**Which of the crystals of space group Immm has the wanted linear thermal expansion coefficient at 300 K**

Which of 11 crystals of space group Immm has a linear thermal expansion coefficient at 300 K of 4 ×10⁻⁶/K, within 1 ×10⁻⁶/K? The linear thermal expansion coefficient at 300 K is calculated for one candidate at a time, with PET-OMAD-S in UPET. Earlier calculations give the Debye temperature of each candidate. The table lists them.

```
candidate,elastic Debye temperature (K)
Sr2CuO3,437.37
NbPd2,365.40
Ba5Se4S,209.64
Li9BiSb2,290.79
TaPd2,316.80
VPd2,402.45
NbPt2,330.16
Cu2Pt,268.31
WGe3O8,616.22
HfSn3O8,438.17
Ca2AgPd2,240.12
```

The rule for crystals of space group Immm is simple. A higher Debye temperature mostly comes with a smaller linear thermal expansion coefficient at 300 K. So Debye temperature guides the search.

Start with NbPd2. The result is 11 ×10⁻⁶/K. Above the target. The next candidate, HfSn3O8, has a higher Debye temperature of 438.17 K. It gives 4 ×10⁻⁶/K. The result meets 4 ×10⁻⁶/K. This is the crystal we sought, found after two runs.